At which pressure does Lu2Sc2Si3 (P-6m2) attain a change in volume per atom of −8.57 %, to within 0.30 %? This was determined from MACE-MPA-0 calculations performed with MACE 0.3.16. Calculations are available only at the following settings: 2, 4, 6 and 8 GPa.

The first setting, 6 GPa, gives a value of −6.79 %. As the result lies above the target and a single run does not indicate which way to proceed, we tried 8 GPa, which gives −8.64 %. This agrees with the target of −8.57 % within the tolerance, and the search ends after two runs.